The task is to find which of 11 crystals of space group P4/mmm that contain iron has a density of 5.45 g/cm³, within 0.20 g/cm³. The density is calculated for one candidate at a time, with PBE in GPAW.

Each candidate's mean atomic mass is given in the following table.

\begin{tabular}{lr}
\hline
candidate & mean atomic mass (u) \\
\hline
K2LiFeH6 & 14.7 \\
CaFeO2 & 32.0 \\
FePt & 125.5 \\
Fe9PdPt2 & 83.3 \\
Fe2NiCu & 58.5 \\
MnAl2Fe & 41.2 \\
FePd & 81.1 \\
FeNi & 57.3 \\
Fe2CoPd & 69.3 \\
Fe3Co2Pd & 65.3 \\
K2FeAuH6 & 33.7 \\
\hline
\end{tabular}

Among crystals of space group P4/mmm that contain iron, a higher mean atomic mass mostly goes with a higher density. Earlier results show this. The choice of candidate follows from it.

A first calculation for Fe2NiCu gives 8.28 g/cm³. That is too high. The next candidate has a lower mean atomic mass. It is K2FeAuH6, with a mean atomic mass of 33.7 u. It gives 4.46 g/cm³. A linear estimate from the last two results points to a mean atomic mass near 40.1 u. The closest candidate left is MnAl2Fe, with 41.2 u. Its result is 5.49 g/cm³. This is the crystal sought. The search is complete.